The task is to find a crystal with an ionisation energy of 6.6 eV, within 0.1 eV. There are 11 films with (110) faces to choose from. We calculate them one by one with PBEsol in GPAW 26.7.0. We already have the mean nearest-neighbour distance for all candidates from earlier calculations. They are listed below.

| candidate | crystal structure | film | mean nearest-neighbour distance (Å) |
|---|---|---|---|
| GeS2(110) | I-42d | 5.9 Å | 2.1407 |
| ZnTe(110) | zinc blende | 8.6 Å | 2.5808 |
| InAgSe2(110) | I-42d | 6.4 Å | 2.5513 |
| Rb2Se3(110) | Cmc2_1 | 18.7 Å | 2.7904 |
| CsCl(110) | CsCl type | 17.2 Å | 3.4925 |
| ZnS(110) | zinc blende | 17.1 Å | 2.2932 |
| In2TeS(110) | Pmn2_1 | 7.8 Å | 2.6966 |
| HfSnS4(110) | Imma | 10.3 Å | 2.4471 |
| SrPbTe2(110) | – | 9 Å, Pb at the surface | 3.1239 |
| AlSb(110) | zinc blende | 10.9 Å | 2.6510 |
| BeSe(110) | zinc blende | 7.3 Å | 2.1745 |

Among films with (110) faces, a larger mean nearest-neighbour distance mostly goes with a lower ionisation energy. Earlier results show this. It guides our choice.

1. The search begins with ZnS(110), which gives 6.0 eV.
2. The value is below the target. Next comes GeS2(110), whose mean nearest-neighbour distance is smaller at 2.1407 Å. The result is 6.6 eV.

With this crystal the search is complete.